Which strain along [100] under uniaxial stress gives Al2CdTe4 (I-4) a transverse strain of 0.61 %, within 0.06 %? Runs with PBE in Quantum ESPRESSO 7.5 settle this. The available settings are -2, -1, +1 and +2 %. Runs cannot be performed anywhere else.

A first calculation at +1 % yields -0.29 %.

So far the result is too low, and a crystal that is stretched in one direction usually shrinks across it. This points to -2 %, where we obtain 0.62 %. That lies within the tolerance, and the search is complete after two runs.